**Targeting a given Debye temperature within crystals that contain indium**

Which of 9 crystals that contain indium reaches a Debye temperature of 196.4 K, to within 10.0 K? Candidates are calculated in turn with SevenNet-l3i5 in SevenNet 0.13.0. The following table collects the volume per atom of each candidate from earlier calculations.

```
candidate	structure	volume per atom (Å³)
Al2GaIn5Sb5P3	Pm	30.12
Ga2In3Sb3As2	Cm	30.97
Al2GaInSe6	R3	22.91
Ba2NbInO6	P4/mmm	15.04
InP	NiAs type	21.73
AlGa2InO6	Pm	11.48
AlInAu	half-Heusler	21.82
YGa2InO6	Cm	12.80
InN	wurtzite	16.11
```

Within crystals that contain indium, those with a larger volume per atom have mostly shown a lower Debye temperature in earlier results, and the selection follows this rule.

1. The search opens with InN, at 364.3 K.
2. This is too high, so a crystal with a larger volume per atom is next: Al2GaInSe6, with 22.91 Å³. It gives 171.1 K.
3. Following a straight line through the two latest results, the target lies at a volume per atom near 22.02 Å³, so AlInAu (21.82 Å³), the nearest remaining candidate, is tried and gives 129.9 K.
4. Against the rule of thumb, the value for AlInAu is further from the target than before. The volume per atom is therefore not all that counts, and further candidates follow. Since the result falls short of the target, the next choice is InP, whose volume per atom of 21.73 Å³ is smaller. It yields 189.7 K.

This crystal meets the target of 196.4 K, so the search ends after four runs.